The target is a volume per atom of 15.709 Å³ for Ga2BP3 (Imm2), with an accepted deviation of 0.100 Å³. The required pressure is found from a series of r2SCAN calculations in the unnamed plane-wave code. Calculations can be performed only at 0, 5, 10 and 20 GPa.

The search is started at 0 GPa, where 17.059 Å³ is found. So far the result is too high. It is known that pressure lowers the volume per atom. The search is therefore moved to 5 GPa, and 16.337 Å³ is obtained. A straight line through the last two runs reaches the target at about 9.3 GPa. The nearest available setting, 10 GPa, is used next and gives 15.745 Å³. With this result inside the tolerance, the search is complete after three runs.